Screening crystals of space group Cm for a desired effective hole mass

The aim is to identify which of 12 crystals of space group Cm has an effective hole mass of 0.464 mₑ, to within 0.060 mₑ. The effective hole mass is calculated with PBE in VASP, one candidate at a time. Earlier calculations provide the band gap for every candidate. These values are collected below.

```
candidate     band gap (eV)
Ti2Pt2SeS7              0.4
Mg5CdTe3Se2S            1.4
NaLiSi4N6               4.5
ScAlGaInN4              1.8
Al3GaIn4N8              0.7
Y2In3BP6                0.3
Y2ScBN4                 1.6
Na4SiGeS6               2.3
AlGa2In3P6              0.8
Al2GaBP4                0.4
MgZn6CdO8               0.8
KNaAg2Se2               0.5
```

Earlier results for crystals of space group Cm show that those with a larger band gap mostly also have a larger effective hole mass. This tendency guides the choice of candidates here. For Mg5CdTe3Se2S, the first crystal considered, the effective hole mass comes out as 0.535 mₑ. This value is too high, so a crystal with a smaller band gap is considered next: MgZn6CdO8, whose band gap is 0.8 eV. It gives 0.481 mₑ. With this result, the crystal sought has been found, the target of 0.464 mₑ having been met after two runs.